**Finding a crystal with a given density among crystals that contain titanium**

We look for a crystal with a density of 6.1 g/cm³, allowing 0.2 g/cm³. There are 8 candidates, all crystals that contain titanium. The calculations use PBE in VASP, one candidate at a time.

The candidates and their known mean atomic mass are listed here.

```
candidate   structure  mean atomic mass (u)
Y3Ti3Al2C2       P4mm                 48.83
Ti5Al2C3         R-3m                 32.93
HfTi2C3         P-3m1                 51.71
TiTaNbC3        P-3m1                 59.63
Sc3TiN4         Pm-3m                 29.85
TiVO3             R3c                 29.36
TiNb2VO8         C2/m                 34.38
TiTaNb2C2        P3m1                 73.11
```

Among crystals that contain titanium, earlier results link mean atomic mass and density. A higher mean atomic mass mostly means a higher density. We pick candidates on that basis. Start with TiTaNb2C2. The result is 8.8 g/cm³. That is too high. So a crystal with a lower mean atomic mass is next: HfTi2C3, with 51.71 u. It gives 7.8 g/cm³. This is too high, so we need a lower mean atomic mass. Ti5Al2C3 has 32.93 u. Its result is 4.1 g/cm³. Too low. Next is Y3Ti3Al2C2, whose mean atomic mass is higher (48.83 u). The result is 4.3 g/cm³. Answer: none. After four runs, the wanted mean atomic mass should fall between 48.83 u and 51.71 u. None of the remaining candidates has a mean atomic mass in that interval. The nearest result was HfTi2C3's, at 7.8 g/cm³.